## Search over biaxial strain in the (100) plane for a chosen volume per atom of Si6GeC7 (I-4m2)

For Si6GeC7 (I-4m2), the biaxial strain in the (100) plane that gives a volume per atom of 10.54 Å³, within 0.03 Å³, is sought with PBE calculations in Quantum ESPRESSO. Only the settings -3, -2, -1 and 0 % are available for runs.

The search starts at 0 % and gets 10.72 Å³. Because stretching a crystal usually gives it more volume, a value that is too high points to −2 %. That setting gives 10.36 Å³.

A linear estimate from the last two runs puts the target near −1.0 %. The closest setting, −1 %, yields 10.54 Å³. The run at −1 % lands within tolerance: 10.54 Å³. Total: three runs.